# The density of Ni8Si7Ge (Cm) as a function of biaxial strain in the (001) plane

The goal is a density of 6.381 g/cm³ for Ni8Si7Ge (Cm), with a tolerance of 0.010 g/cm³. We vary the biaxial strain in the (001) plane and calculate each case with PBEsol in the unnamed plane-wave code. Not every setting can be computed. The runs are limited to -1.6, -0.8, 0, +0.8 and +1.6 %.

Our first run is at +0.8 %. It yields 6.355 g/cm³.

Here the result is too low. Since stretching a crystal usually lowers its density, we can tell where to look rather than guess. The next run uses 0 %, and it yields 6.405 g/cm³. No setting gives a result within the tolerance. The target, 6.381 g/cm³, lies between the results for the neighbours 0 % and +0.8 %. The closer of these is 0 %, at 6.405 g/cm³. If we interpolate linearly, the target would be reached at about +0.38 %.